The question here concerns MnCoAs2 (Pmn2_1): what pressure brings its density to 7.994 g/cm³, give or take 0.050 g/cm³? Calculations with MACE-MPA-0, carried out in MACE, provide the answer. A run is possible at each of 0, 4, 8, 12 and 16 GPa, and these are the only settings we can use.

A first calculation at 0 GPa returns 7.674 g/cm³.

The result up to this point is too low. It is known that pressure raises the density, so the setting has to be shifted accordingly, and with 4 GPa the calculation gives 7.973 g/cm³.

The result is close enough to the target value of 7.994 g/cm³ to fall within the tolerance, and the search is complete after two runs.